At which biaxial strain in the (001) plane the band gap of Si3Ge3N8 (Imm2) comes to 2.57 eV, within 0.02 eV, is settled here by calculations with r2SCAN in GPAW. Only the settings 0, +1, +2 and +3 % were available for the runs.

With 0 % as the first setting, the result is 2.70 eV.

A value that is too high at an end of the range leaves just one direction to go. So the search moves to +2 %. This run gives 2.58 eV. The tolerance is satisfied at this point, which concludes the search.